Candidates from a set of 11 films with (111) faces are calculated in turn, with PBE in the unnamed code, until one has a work function within 0.1 eV of 4.5 eV.

The mean nearest-neighbour distance of each candidate is known from earlier calculations and is listed below.

```
candidate     crystal structure                     film  mean nearest-neighbour distance (Å)
TaIr3(111)           Cu3Au type                    6.8 Å                                2.706
Ni3Pt(111)           Cu3Au type                    4.2 Å                                2.513
W(111)                      bcc                    4.6 Å                                2.500
Ti2Ta9(111)                   –  10 Å, Ti at the surface                                2.721
Ni6PtGe(111)                  –   8 Å, Ge at the surface                                2.528
MnNi6Pt(111)                  –   8 Å, Mn at the surface                                2.523
La3In(111)           Cu3Au type                   11.7 Å                                3.428
Ag(111)                     fcc                    7.2 Å                                2.918
In(111)                     bcc                    7.7 Å                                3.170
Fe3Ge(111)           Cu3Au type                   10.5 Å                                2.526
Cu3Pt(111)           Cu3Au type                    6.5 Å                                2.600
```

Previous results for films with (111) faces relate the two properties. Those with a larger mean nearest-neighbour distance mostly have a smaller work function, and this directs the choice. The calculation for TaIr3(111), the first candidate, yields 5.2 eV. To bring the value down, a candidate with a larger mean nearest-neighbour distance is taken: Ag(111), at 2.918 Å. The result is 4.6 eV. This crystal is the one sought, and the search ends.